Tuning the band gap of PdPtSe2S2 (P2_1) through the strain along [100] under uniaxial stress

Using HSE06 in VASP, we determine the strain along [100] under uniaxial stress at which PdPtSe2S2 (P2_1) attains a band gap of 0.79 eV, to within 0.02 eV. We use crystal structures that were previously relaxed with rev-vdW-DF2. We compute this quantity only at -1.5, 0, +1.5 and +3 %.

We start at +1.5 % and obtain 0.86 eV. The value exceeds the target. Since one run does not reveal the direction, we calculate a second point at -1.5 % and obtain 1.14 eV. This moves away from the target. Turning to the other side, we run at +3 % and obtain 0.79 eV. This run satisfies the tolerance and completes the search.